A screen of crystals of space group I-4 that contain antimony for a chosen band gap

The task is to find, among 13 crystals of space group I-4 that contain antimony, a crystal whose band gap is 0.50 eV, within 0.10 eV. Each candidate is calculated in turn with r2SCAN as implemented in VASP 6.6.1. The volume per atom of each candidate is known from earlier calculations and is listed in the following table.

| candidate | volume per atom (Å³) |
|---|---|
| ZnCdSn2Sb4 | 33.3 |
| AlGaInBiSb4 | 34.2 |
| Ga4SbAs5 | 24.9 |
| Be2GeSnSb4 | 26.9 |
| BSbO4 | 13.1 |
| Al4InSb4P | 28.3 |
| In4Sb2AsP | 30.9 |
| SrCaGaSbO6 | 11.9 |
| InB4Sb4P | 19.1 |
| ScSbO4 | 26.4 |
| Zn2SiSnSb4 | 29.5 |
| Be2SiSnSb4 | 26.5 |
| BaSrAgSbO6 | 14.0 |

Earlier results for crystals of space group I-4 that contain antimony show that those with a larger volume per atom mostly have a smaller band gap. This tendency guides the choice among the candidates.

A first calculation for AlGaInBiSb4 yields 0.00 eV.

Because this is too low, the search moves to In4Sb2AsP, a crystal with a smaller volume per atom of 30.9 Å³. Its result is 0.20 eV.

The last two results define a straight line that reaches the target at a volume per atom of about 25.9 Å³. The nearest candidate still available is ScSbO4, with 26.4 Å³, and its result is 4.27 eV.

A straight line through the last two results puts the target at a volume per atom of about 30.6 Å³. Of the crystals left, Zn2SiSnSb4 comes nearest, with 29.5 Å³, and gives 0.55 eV.

The search thus ends with this crystal, which meets the target within the tolerance.